## Which strain along [010] under uniaxial stress gives SiGe7 (Amm2) the wanted density

The task was to set the strain along [010] under uniaxial stress so that SiGe7 (Amm2) had a density of 4.912 g/cm³, within 0.005 g/cm³. Calculations with r2SCAN in GPAW answered it. The available settings were -1, 0, +1 and +2 %. No others could be used.

We started at 0 %. The result was 4.945 g/cm³. So far the result was too high. It is known that stretching a crystal usually lowers its density. That pointed to +1 % as the next setting. The run gave 4.914 g/cm³. This lay within the tolerance of the target, so we stopped.